The target is a density of 4.280 g/cm³ for Mg2TiGeO6 (R3), within 0.006 g/cm³. The corresponding biaxial strain in the (0001) plane is located by a sequence of rigid-ion Morse calculations in LAMMPS 22 Jul 2025. Within the present scheme, calculations are possible exclusively at -0.5, 0, +0.5 and +1 %.

The first run, at 0 %, gives 4.298 g/cm³. The current value is too high. It is known that stretching a crystal usually lowers its density. The search therefore moves to +0.5 %, which yields 4.268 g/cm³. Neither 0 % nor +0.5 % gives a result within the tolerance, although they are neighbouring settings and the target, 4.280 g/cm³, lies between their results. The closest result is 4.268 g/cm³, for +0.5 %. A linear estimate places the target at about +0.30 %.